Suppose we want the maximum gap near the Fermi level of LiVMnO4 (Cmcm) to be 0.659 eV, within 0.030 eV. At which share of O replaced by N does this happen? We find out through calculations with r2SCAN, run in the unnamed plane-wave code. Only 0, 4.17, 6.25 and 12.5 % are available as settings for the runs, and any answer must be chosen from among them.

Our first calculation, at 0 %, yields 1.331 eV.

Since the first run sat at the edge of the available settings and its value was too high, all remaining candidates lie on one side. Of these, 6.25 % comes next, and it gives 0.669 eV. This is close enough to 0.659 eV to count as a match, so no further runs are needed. In total we made two runs.